For GaInSe2 (P6_3mc), the question is which biaxial strain in the (0001) plane yields a mean nearest-neighbour distance of 2.5622 Å within 0.0006 Å. Calculations with PBE+D3(BJ), carried out in VASP, provide the answer. No settings other than -1.5, -1, -0.5 and 0 % were considered in the runs.

The first run, at 0 %, gives 2.5708 Å. The current value is too high, and the physics offers a clear guide here: stretching a crystal usually moves its atoms apart. Following this, the search turns to -0.5 %, where the value is 2.5667 Å. A linear estimate from the last two results places the target near -1.05 %. We therefore run at -1 %, the closest available setting, and obtain 2.5624 Å. This meets the target of 2.5622 Å within the tolerance, which concludes the search after three runs.